## Crystals that contain strontium: locating a crystal with a prescribed bulk modulus

To identify a crystal with a bulk modulus of 41 GPa (tolerance 4 GPa) among 11 crystals that contain strontium, MACE-MPA-0 calculations were run in MACE for one candidate at a time.

Values of the formation energy from earlier calculations are given for all candidates in the table that follows.

```
candidate   structure  formation energy (eV/atom)
SrAsNO2        P4/mmm                       −1.18
BaSrHfPbO6   P4_2/mmc                       −2.66
Sr2TiMoS6        I4/m                       −1.26
SrSi2       CdI2 type                       −0.37
SrHf2SnO6        Pmm2                       −3.09
SrMgCuBi2        P3m1                       −0.33
Sr3CaPtO6        R-3c                       −2.46
Sr5Se4O        I4/mmm                       −2.12
BaSrTiNbO6       Pmmm                       −3.09
Sr2HfPbO6        P4/m                       −2.68
SrCaCd4Sb4       C2/m                       −0.49
```

Earlier results for crystals that contain strontium showed that those with a higher formation energy mostly had a lower bulk modulus. This guided the choice of candidates.

For SrSi2, the first crystal calculated, the result was 65 GPa. The next candidate, SrMgCuBi2, was chosen for its higher formation energy of −0.33 eV/atom, because the previous value was too high. It gave 39 GPa. This value agreed with the target of 41 GPa within the tolerance, and the crystal was taken as the one sought.